The task is to find a band gap of 2.634 eV, within 0.200 eV, among 9 crystals that contain manganese. Candidates are calculated one at a time using HSE06 in VASP. The crystal structures had been relaxed with PBEsol before these calculations. The known mean atomic mass of all candidates is listed in the following table.

| candidate | structure | mean atomic mass (u) |
|---|---|---|
| Na3MnPCO7 | P2_1/m | 21 |
| MnZn3Te3Se | Amm2 | 89 |
| Sr3VMnO8 | R3m | 38 |
| Ba2MnCu2Se2O2 | I4/mmm | 72 |
| SrMn2As2 | P-3m1 | 69 |
| RbMnF3 | cubic perovskite | 39 |
| MgMnCd2S4 | Pm | 54 |
| Cs2MnF4 | I4/mmm | 57 |
| NaMnAs | P4/nmm | 51 |

Among crystals that contain manganese, a higher mean atomic mass has mostly gone with a smaller band gap in earlier results, and the search uses this as a guide.

The first candidate is Na3MnPCO7, and its band gap comes out as 4.480 eV.

Since the value is above the target, we turn to RbMnF3, with a higher mean atomic mass of 39 u. It returns 5.513 eV.

Against the rule of thumb, RbMnF3 took the value further from the target. The mean atomic mass alone does not decide the outcome, and we go on. To bring the value down, the next candidate has a higher mean atomic mass. This is SrMn2As2 at 69 u, giving 0.000 eV.

Linear estimate from the last two results: a mean atomic mass of about 55 u. The nearest remaining candidate, MgMnCd2S4 at 54 u, gives 2.526 eV.

The result is close enough to 2.634 eV, and this crystal completes the search.